Sifting through single layers for a given electron affinity

Calculations with HSEsol in VASP 6.6.1 are made one candidate at a time, to find which of 11 single layers has an electron affinity of 5.20 eV, within 0.07 eV. The atoms sit where a prior relaxation with PBEsol placed them. For every candidate, the band gap is known from previous calculations:

| candidate | band gap (eV) |
|---|---|
| Bi4Sb2Te4S5 | 0.979 |
| HfS2 | 1.930 |
| CaHgCl4 | 3.933 |
| BiSbS3 | 1.236 |
| Mo3Te2Se4 | 1.924 |
| ZrS2 | 1.843 |
| WS2 | 2.478 |
| TiS2 | 0.498 |
| W2MoTe6 | 1.658 |
| CaCdCl4 | 5.559 |
| Bi4Sb2Te9 | 1.151 |

For single layers, earlier calculations suggest that the electron affinity is mostly smaller when the band gap is larger. The choice of candidates follows that trend.

1. The first candidate is CaCdCl4, and its electron affinity comes out as 3.43 eV.
2. Below the target, then. Next in line is HfS2, chosen for its smaller band gap of 1.930 eV, and it gives 4.99 eV.
3. A straight line through the last two results puts the target at a band gap of about 1.441 eV. Of the candidates left, BiSbS3 comes nearest (1.236 eV), and it gives 5.16 eV.

This is the crystal the search was looking for, found after three runs.